Finding the biaxial strain in its plane that gives BSb (single layer) a wanted minimum direct gap

The task: find the biaxial strain in its plane at which BSb (single layer) has a minimum direct gap of 0.547 eV, to within 0.005 eV. Each run is an r2SCAN calculation in GPAW. Only the settings 0, +1.2, +2.4 and +3.6 % are available for runs.

At 0 %, the first result is 0.443 eV. The first result, taken at an end of the range, was too low. That leaves settings on one side only, so we go on with +1.2 %, which yields 0.481 eV. A straight line through the last two runs reaches the target at about +3.3 %. The nearest available setting is +3.6 %, which gives 0.550 eV. That is close enough to 0.547 eV, so we stop.